The task is to find which of 11 crystals that contain bromine has a band gap of 1.43 eV, within 0.20 eV. The band gap is calculated for one candidate at a time, with HSE06 in PySCF. Relaxation of the structures was done first, with r2SCAN.

The table below gives the known mean atomic mass of each candidate.

```
candidate	structure	mean atomic mass (u)
KBr	rock salt	60
CaBrCl	half-Heusler	52
Ag3SBr	R3	87
CsCaBr3	cubic perovskite	83
CsBrO3	R3m	52
LiBrO3	R3m	27
CsHgBr3	cubic perovskite	115
RbBr	rock salt	83
Ag3SBr	R32	87
CsGeBr3	cubic perovskite	89
CaBr2	fluorite	67
```

The candidates are crystals that contain bromine. For such crystals that contain bromine, earlier results link a higher mean atomic mass with a smaller band gap in most cases. The choice relies on this link. First candidate: CaBr2. The calculation gives 5.05 eV. The result is too high. Next comes CsHgBr3, with a higher mean atomic mass of 115 u. Its value is 0.00 eV. This lies below the target. The search moves to a lower mean atomic mass. The candidate is CsGeBr3 (89 u), and it gives 1.33 eV. This is the crystal sought. The search is complete.